The task is to find, among 9 films that contain zinc, a crystal with a surface energy of 0.376 J/m², to within 0.010 J/m². Each candidate is calculated separately with PBE in Quantum ESPRESSO 7.5. Before we begin, it helps to see what is known. Earlier calculations give the following mean nearest-neighbour distances for the candidates.

| candidate | crystal structure | film | mean nearest-neighbour distance (Å) |
|---|---|---|---|
| Zn2SeS(11-20) | P3m1 | 5.9 Å | 2.33 |
| Zn5Se3S2(100) | I-4m2 | 4.0 Å | 2.33 |
| ZnCd2Te3(11-20) | P3m1 | 9.2 Å | 2.73 |
| Zn5TeS4(100) | I-4m2 | 4.0 Å | 2.30 |
| ZnS(11-20) | R3m | 7.7 Å | 2.29 |
| MgZn4Se4S(11-20) | R3m | 6.1 Å | 2.41 |
| Na2ZnGeO4(010) | C2/m | 6.1 Å | 1.97 |
| ZnHg2Te3(010) | Imm2 | 20.6 Å | 2.74 |
| MgZn3O4(010) | Amm2 | 4.0 Å | 1.93 |

A trend from earlier results guides the choice. Among films that contain zinc, those whose mean nearest-neighbour distance is larger mostly have a surface energy that is lower. We begin with Zn2SeS(11-20). Its surface energy comes out as 0.323 J/m². The result falls short of the target. So we look for a smaller mean nearest-neighbour distance and take Zn5TeS4(100), with 2.30 Å. Its result is 0.257 J/m². For Zn5TeS4(100) the value went the wrong way, although the rule of thumb said otherwise. The mean nearest-neighbour distance alone does not decide the outcome, and we continue. We are below the target, so the next crystal should have a smaller mean nearest-neighbour distance. ZnS(11-20) fits, with 2.29 Å, and gives 0.380 J/m². This is within the tolerance of the target, so this crystal is the one we were looking for.